The task is to find the biaxial strain in the (010) plane that brings the mean nearest-neighbour distance of Ba3SrBi2 (Immm) to 3.686 Å, within 0.005 Å, with PET-OMat-S calculations in UPET. No settings other than -1.5, -0.75, 0, +0.75 and +1.5 % were accessible to the calculations.

The search starts at -0.75 %, which gives 3.611 Å. The value so far is too low. Since stretching a crystal usually moves its atoms apart, the next setting is 0 %, which gives 3.634 Å.

A straight line through the last two runs reaches the target at about +1.70 %. The nearest available setting, +1.5 %, gives 3.683 Å. The search thus ends after three runs, the target of 3.686 Å being met within the tolerance.